Which of 9 crystals of three elements has a transverse speed of sound of 2.44 km/s, within 0.08 km/s? To find out, the transverse speed of sound was calculated for one candidate after another with rigid-ion Morse in LAMMPS. The following table shows the volume per atom of each candidate, which was obtained in earlier calculations.

| candidate | structure | volume per atom (Å³) |
|---|---|---|
| Ba4SrO5 | I4/m | 20.04 |
| ScAlO3 | P4/mbm | 9.86 |
| MgTiO3 | R-3 | 10.57 |
| GeSnO4 | Pmmm | 10.69 |
| Mg2Co3O5 | Imm2 | 12.06 |
| CaZn3O4 | Pm-3m | 10.61 |
| BaSr2O3 | Cmcm | 18.38 |
| Zn2SiO4 | Pbam | 9.17 |
| LiAlO2 | P4_12_12 | 10.02 |

For crystals of three elements, earlier results suggest that a larger volume per atom usually goes with a lower transverse speed of sound. This trend helped to decide which candidate to try next.

1. The first candidate is LiAlO2, and its transverse speed of sound comes out as 2.82 km/s.
2. As this is too high, a crystal with a larger volume per atom was needed, and GeSnO4, at 10.69 Å³, gives 4.44 km/s.
3. The rule of thumb does not work for GeSnO4, whose result moved away from the target. The volume per atom is evidently not the whole story, and the search goes on. Since the result is too high, I moved to BaSr2O3, whose volume per atom is larger at 18.38 Å³, and this gives 2.46 km/s.

This lies close enough to the target of 2.44 km/s, so the search ended with this crystal after three runs.